## Search for a chosen volume per atom among crystals of space group P3m1

The search looks among 11 crystals of space group P3m1 for one with a volume per atom of 37.3 Å³, within 0.5 Å³. Each candidate is calculated in turn with PBE+D3(BJ) in CP2K. For all candidates, the mean atomic mass is known in advance. The values are as follows.

| candidate | mean atomic mass (u) |
|---|---|
| Si3GeC2 | 30.2 |
| GaInSb2 | 107.0 |
| Al2GaAs3 | 58.1 |
| ZnHgPI | 106.0 |
| SiSn3 | 96.1 |
| LaInTe3 | 127.3 |
| Zn2TeS | 72.6 |
| GaAgSeS | 72.2 |
| Al2BAs3 | 48.3 |
| Al2InAsP4 | 46.0 |
| GeSnAs2 | 85.3 |

Earlier results for crystals of space group P3m1 suggest a rule. A higher mean atomic mass mostly comes with a larger volume per atom. Candidates were chosen with this in mind.

The search begins with Zn2TeS, which gives 23.8 Å³.

This falls short of the target. LaInTe3 is chosen next, since its mean atomic mass of 127.3 u is higher. The result is 37.5 Å³.

This is the crystal that was looked for. No further crystals were checked.